## Finding the pressure at which ZnCdSe2 (P-4m2) reaches a set density

Sought is the pressure that brings the density of ZnCdSe2 (P-4m2) to 5.88 g/cm³, to within 0.02 g/cm³, as calculated with PBEsol in VASP. Results can be obtained for 0, 2, 4 and 6 GPa, and for no other settings.

Run one is made at 6 GPa and gives 6.02 g/cm³. Here the value is too high. It is known that pressure raises the density, so 2 GPa is chosen next. The run gives 5.71 g/cm³. A straight line through the last two runs reaches the target at about 4.2 GPa. The nearest available setting is 4 GPa, which gives 5.88 g/cm³. The search therefore ends here, after three runs, with a result close enough to 5.88 g/cm³.